Adjusting share of Pb replaced by Ge to reach a target volume per atom in Au2Pb (I4_1/amd)

Calculations at the PBEsol level in the unnamed code are used here to find at which share of Pb replaced by Ge the volume per atom of Au2Pb (I4_1/amd) equals 19.67 Å³, within 0.09 Å³. We can run the calculations at 0, 25, 50, 75 and 100 %, and at no other settings.

Starting at 50 %, the calculation gives 20.00 Å³. As the value is above the target and the direction is not yet known, a run at 100 % follows. The result is 19.08 Å³. The linear estimate through the last two points is about 68 %. At 75 %, the nearest setting available, the result is 19.63 Å³. After three runs, 75 % gives 19.63 Å³, which is close enough to 19.67 Å³.